Which of 14 crystals that contain cadmium has a band gap of 1.35 eV, within 0.20 eV? We calculate the band gap for one candidate at a time with PBE in GPAW.

The table below lists the formation energy of each candidate from earlier calculations.

```
candidate            formation energy (eV/atom)
MgCd3 (Cu3Au type)                      −0.0636
NaLi5CdCl8 (Immm)                       −1.6938
K2Cd2SbP (P3m1)                         −0.2973
In2Cd3SiO8 (Cm)                         −1.4815
Cd2PbO4 (I4/mmm)                        −0.6021
AlTlCdTe4 (I-4)                         −0.3345
Hf2Cd (I4/mmm)                          −0.0895
HgCdTe2 (R3m)                           −0.3292
MgCd2HgSe4 (Pmm2)                       −0.6847
ZnCdTe2 (P6_3mc)                        −0.4445
Cd3SiO (Pm-3m)                           0.0719
ZnCd2TeSeS (Pmn2_1)                     −0.5672
CdSn2Pb3Te6 (Amm2)                      −0.3285
CaCdF4 (Pmmn)                           −3.0332
```

Earlier results for crystals that contain cadmium show that those with a higher formation energy mostly have a smaller band gap. This guides the choice of the next candidate. The search begins with NaLi5CdCl8, which gives 4.16 eV. We need a lower value and therefore a higher formation energy. The next candidate, Hf2Cd (−0.0895 eV/atom), yields 0.00 eV. Drawing a straight line through the last two results gives a formation energy of about −0.6101 eV/atom for the target. Next, then, is Cd2PbO4 (−0.6021 eV/atom), with 0.00 eV. Since the value is below the target, the next choice is In2Cd3SiO8, whose formation energy is lower at −1.4815 eV/atom. The result is 0.41 eV. The earlier results narrow the wanted formation energy to the range from −1.6938 eV/atom to −1.4815 eV/atom. None of the candidates not yet computed lies inside it, so the search stops here. The result closest to 1.35 eV was that of In2Cd3SiO8, 0.41 eV.